The target is a density of 4.423 g/cm³ ± 0.008 g/cm³ for Si3Ge3N8 (P-6). The biaxial strain in the (0001) plane is varied, and each setting is evaluated with PET-OMAD-S in UPET. No settings other than -2.25, -1.5, -0.75 and 0 % are accessible in the calculations.

At 0 %, the first calculation yielded 4.317 g/cm³. As the result is too low and stretching a crystal usually lowers its density, the search was moved accordingly. With −0.75 %, 4.368 g/cm³ was obtained.

Joining the last two results by a straight line puts the target at roughly −1.56 %. At −1.5 %, the nearest available setting, the result was 4.418 g/cm³. With this result inside the tolerance, the search was concluded after three runs.